Among 14 elemental crystals, I look for one whose minimum direct gap is 7.170 eV within 0.300 eV. Each candidate gets its own rev-vdW-DF2 calculation in VASP 6.6.1. The mean nearest-neighbour distance of each candidate is known from earlier calculations and is listed below.

```json
[
  {"candidate": "O", "structure": "P3_221", "mean nearest-neighbour distance (Å)": 1.4472},
  {"candidate": "Si", "structure": "diamond", "mean nearest-neighbour distance (Å)": 2.3621},
  {"candidate": "N", "structure": "P6_3/mmc", "mean nearest-neighbour distance (Å)": 1.1112},
  {"candidate": "H", "structure": "Cmmm", "mean nearest-neighbour distance (Å)": 0.7499},
  {"candidate": "O", "structure": "Cmcm", "mean nearest-neighbour distance (Å)": 1.2318},
  {"candidate": "H", "structure": "Cmce", "mean nearest-neighbour distance (Å)": 0.7511},
  {"candidate": "Ge", "structure": "P4_32_12", "mean nearest-neighbour distance (Å)": 2.5280},
  {"candidate": "H", "structure": "P6_3/mmc", "mean nearest-neighbour distance (Å)": 0.7506},
  {"candidate": "Se", "structure": "P2_1/c", "mean nearest-neighbour distance (Å)": 2.3773},
  {"candidate": "Se", "structure": "C222_1", "mean nearest-neighbour distance (Å)": 2.3056},
  {"candidate": "N", "structure": "Pa-3", "mean nearest-neighbour distance (Å)": 1.1106},
  {"candidate": "Si", "structure": "P6_3/mmc", "mean nearest-neighbour distance (Å)": 2.3575},
  {"candidate": "S", "structure": "C222_1", "mean nearest-neighbour distance (Å)": 1.9703},
  {"candidate": "Se", "structure": "R-3", "mean nearest-neighbour distance (Å)": 2.4454}
]
```

The choice follows what earlier results show for elemental crystals, namely that the minimum direct gap tends to fall as the mean nearest-neighbour distance rises.

I start with S, which gives 1.860 eV.

That is too low, so I take a crystal with a smaller mean nearest-neighbour distance next: H (Cmce), whose mean nearest-neighbour distance is 0.7511 Å. It gives 9.734 eV.

Linear estimate from the last two runs: a mean nearest-neighbour distance of about 1.1481 Å. Of those left, N (P6_3/mmc) (1.1112 Å) is nearest and gives 6.887 eV.

This crystal meets the target, and I end the search.